The aim of this search is a mean nearest-neighbour distance of 2.015 Å within 0.030 Å among 10 crystals of space group P-6m2. The mean nearest-neighbour distance of each candidate was calculated individually with PET-MAD-S 1.6 in UPET. Each candidate's mean atomic mass is known in advance, as shown in the table below.

| candidate | mean atomic mass (u) |
|---|---|
| YZn3As2P | 66.55 |
| KZnAs | 59.80 |
| Li2TaAgO4 | 45.84 |
| K2ZnCdSb2 | 83.25 |
| TiWPC | 68.67 |
| Li6SeC | 16.58 |
| Ta2SnPbS4 | 102.01 |
| Ga3InC3 | 51.43 |
| HfNb2WN4 | 75.52 |
| ZrHfMo2N4 | 64.71 |

For crystals of space group P-6m2, earlier calculations show that the mean nearest-neighbour distance mostly rises with the mean atomic mass: a higher mean atomic mass usually comes with a larger mean nearest-neighbour distance. This guided my choice.

For the first candidate, HfNb2WN4, the calculation gives 2.181 Å. Because this is too high, I picked ZrHfMo2N4 next, with a lower mean atomic mass (64.71 u). The calculation yields 2.204 Å. Against the rule of thumb, ZrHfMo2N4 moved the result away from the target. The mean atomic mass evidently does not determine the outcome alone, and the search continued. Since the result exceeds the target, the next candidate has a lower mean atomic mass. I took Ga3InC3 (51.43 u) and obtained 2.030 Å. That is within the tolerance of the target, and I stopped the search at this crystal.